## Worked example: the isotropic strain at which Ge (I4_1/amd) reaches a given shortest interatomic distance

At what isotropic strain does the shortest interatomic distance of Ge (I4_1/amd) reach 2.586 Å, to within 0.003 Å? We answer this with calculations using PBEsol in the unnamed plane-wave code. Runs are available at -2.56, -2.22, -0.39 and 0 % only, so the answer must be sought among these settings.

A first calculation at 0 % yields 2.653 Å. Our value is too high at this stage. Since stretching the lattice lengthens the bonds, the next setting to try is −2.22 %, and it gives 2.594 Å.

Drawing a straight line through the two most recent results, we expect the target near −2.52 %. We therefore run at −2.56 %, the closest setting to hand, and obtain 2.585 Å. This is within the tolerance, so the search stops here.